# Selecting crystals of space group P2/c by longitudinal speed of sound

The longitudinal speed of sound of 9 crystals of space group P2/c is calculated one by one with PET-OMAD-S in UPET until one comes to 7.1 km/s within 0.1 km/s.

The following values of volume per atom come from earlier calculations on the candidates.

```
candidate	volume per atom (Å³)
YTaO4	12.10
MgWSe4	23.12
YTaS4	21.05
NbGaO4	10.61
ZnWS4	20.84
YTaSe4	24.18
ScNbO4	11.51
SiGeSn2	27.64
TaInO4	12.09
```

Earlier results for crystals of space group P2/c show that those with a larger volume per atom mostly have a lower longitudinal speed of sound. This trend guides the choice of candidates, and it applies only to crystals of space group P2/c.

YTaSe4 comes first and gives 3.8 km/s. The result falls short of the target. Next is NbGaO4, whose volume per atom is smaller at 10.61 Å³, and it gives 7.1 km/s. This crystal is the one that was looked for. No further candidates are checked.